### Screening crystals that contain palladium by transverse speed of sound

This section searches 15 crystals that contain palladium for a transverse speed of sound of 1.4 km/s within 0.1 km/s. Each candidate is calculated in turn with r2SCAN in the unnamed code.

For all candidates, the mean atomic mass is known in advance, as the following table shows.

```
candidate              mean atomic mass (u)
PdSe (P4_2/mmc)                          93
HfPdRuSi2 (I-4m2)                        88
Pd3Mo (I4/mmm)                          104
ScPdSb (half-Heusler)                    91
Na2PdC2 (P-3m1)                          35
Zr4Ni3PdSn4 (P-43m)                      94
CrPd4 (I4/m)                             96
CrPd3Pt (Cm)                            113
PdPb (NiAs type)                        157
PdPt3Te3Se5 (R3)                        122
AlPd (CsCl type)                         67
Cu3Pd3Sn2 (P-6m2)                        93
CrPdPt3 (Cm)                            149
PdPt3Te8 (R-3)                          143
InPd3 (Cu3Au type)                      109
```

Earlier results establish a rule that holds for crystals that contain palladium: as the mean atomic mass rises, the transverse speed of sound mostly falls. This rule steers the search. We begin with PdPt3Te3Se5, which gives 1.7 km/s. The result is too high. A higher mean atomic mass points to PdPt3Te8, with 143 u, and the calculation gives 1.8 km/s. For PdPt3Te8, the result departs from the target despite the rule of thumb. The mean atomic mass alone does not determine the outcome. To bring the result down, we take a crystal with a higher mean atomic mass, namely PdPb at 157 u. Its result is 1.4 km/s. The result matches the target within the tolerance, which identifies this crystal as the one sought.